### Screening crystals that contain indium for a target minimum direct gap

Task: find which of 10 crystals that contain indium has a minimum direct gap of 1.74 eV, within 0.06 eV. The minimum direct gap is calculated for one candidate at a time, with BEEF-vdW in VASP.

Volume per atom for each candidate, known from earlier calculations:

| candidate | structure | volume per atom (Å³) |
|---|---|---|
| Al3InSb4 | Amm2 | 32.070 |
| AlGaIn2Te4 | I-42m | 32.819 |
| AlIn4P5 | R3m | 25.456 |
| InTe | I4/mcm | 35.284 |
| Al3InAs4 | Amm2 | 25.161 |
| GaInP2 | P3m1 | 23.852 |
| InO | I4/mmm | 19.253 |
| AlGaIn2P4 | P-4m2 | 23.641 |
| AlGaIn2S4 | I-42m | 24.645 |
| Al3InN4 | Amm2 | 11.958 |

For crystals that contain indium, earlier results show a trend: those with a larger volume per atom mostly have a smaller minimum direct gap. The search uses this.

Run 1 is AlGaIn2Te4. The minimum direct gap comes out at 0.21 eV.

Below target. Next candidate: Al3InN4, whose volume per atom is smaller at 11.958 Å³. Result: 1.91 eV.

Too high, so we look for a larger volume per atom. InO has 19.253 Å³. It gives 0.33 eV.

Summary after three runs: the wanted crystal should have a volume per atom from 11.958 Å³ to 19.253 Å³. This estimate comes from the results and the search rule. No remaining candidate fits the interval. The best result was 1.91 eV, for Al3InN4.